At which biaxial strain in the (0001) plane does the volume per atom of ZrTa8AlC6 (P-6m2) come to 13.562 Å³, within 0.020 Å³? Calculations with SevenNet-l3i5 in SevenNet 0.13.0 answer this. For this exercise, the available settings are limited to -1.6, -0.8, 0, +0.8 and +1.6 %.

We start at 0 % and obtain 13.360 Å³.

So far the result is too low, and it is known that stretching a crystal usually gives it more volume. The search therefore continues with +0.8 % and obtains 13.465 Å³.

Taking a straight line through the last two points, the target falls at about +1.54 %. Running at the nearest setting, +1.6 %, gives 13.574 Å³.

That is close enough to 13.562 Å³ to lie within the tolerance, so the search stops after three runs.